Using LDA in CP2K 2026.2, we searched for the shear strain between [001] and [110] at which the mean nearest-neighbour distance of CoAg2Sn (P4/nmm) equalled 2.645 Å within 0.001 Å. Only 0, +1.2, +2.4 and +3.6 % were open to calculation, so the answer had to be chosen from among these values.

The search started with a run at 0 %, which gave 2.666 Å.

With the first run at the end of the available range and its result too high, every remaining candidate lay on one side. We took +2.4 % next and obtained 2.652 Å.

Drawing a straight line through the last two results, we estimated the target at about +3.6 %. We ran at +3.6 %, the nearest available setting, and obtained 2.645 Å.

This fell within the tolerance, so the search was complete after three runs.